Calculations with PBE in SIESTA 5.4.2 were used to find the biaxial strain in the (010) plane at which TiVSi2 (Pmm2) has a volume per atom of 13.913 Å³, within 0.030 Å³. Runs can only be carried out at the following settings: -1.2, 0, +1.2 and +2.4 %.

A value of 13.748 Å³ was obtained from the first run, at -1.2 %.

The run so far gave a value that is too low, and stretching a crystal usually gives it more volume. This points towards +1.2 %, which was run next and gave 14.075 Å³.

The last two runs, joined by a straight line, reach the target at about 0.0 %. The run at 0 %, the nearest available setting, gave 13.913 Å³.

This agrees with the target of 13.913 Å³ within the tolerance. In total, three runs were made.